Finding the pressure at which Al4Ni5Cu3 (P3m1) reaches a chosen lattice parameter a

We want to find the pressure at which Al4Ni5Cu3 (P3m1) has a lattice parameter a of 3.99 Å, within 0.01 Å. The runs are done with PBEsol, using GPAW. It is worth stating the constraint explicitly: the only settings available for runs are 0, 5, 10, 15 and 20 GPa.

The first calculation is done at 0 GPa. It gives 4.02 Å. The value so far is too high. Since pressure usually shortens the lattice parameters, the next setting should lie on the side this indicates, and so we take 10 GPa, which gives 3.96 Å. A linear estimate from the last two runs puts the target at roughly 5.0 GPa. The nearest setting is 5 GPa, which gives 3.99 Å. That lies within the tolerance of the target, so the search ends here.